Which of 11 crystals that contain gallium has a minimum direct gap of 3.1 eV, within 0.1 eV? You calculate the minimum direct gap for one candidate at a time with LDA in VASP 6.6.1. You start from structures that were already relaxed with PBEsol.

For each candidate you already know the mean atomic mass, as listed here.

| candidate | structure | mean atomic mass (u) |
|---|---|---|
| GaInN2 | P3m1 | 53 |
| AlGa2BiO6 | Cm | 47 |
| Sc2GaN3 | P-6m2 | 34 |
| Al2GaN3 | P3m1 | 28 |
| Ga5CuSe8 | P-42m | 75 |
| ZnAl3GaCdO8 | R3m | 33 |
| AlGaIn2O6 | R3 | 42 |
| Ga3AlN4 | R-3m | 37 |
| GaAlAs2 | Cm | 62 |
| AlGa4InP6 | R3 | 51 |
| AlGa2In2P5 | Imm2 | 55 |

Earlier results for crystals that contain gallium show that a higher mean atomic mass mostly goes with a smaller minimum direct gap. We use this to choose the next candidate.

The first candidate is Ga5CuSe8, and its minimum direct gap comes out as 0.4 eV. That is too low, so the next candidate has a lower mean atomic mass: Ga3AlN4, with 37 u. It gives 1.5 eV. To raise the value, you take Al2GaN3, with a lower mean atomic mass (28 u), and obtain 3.1 eV. That matches the target of 3.1 eV, and the search ends after three runs.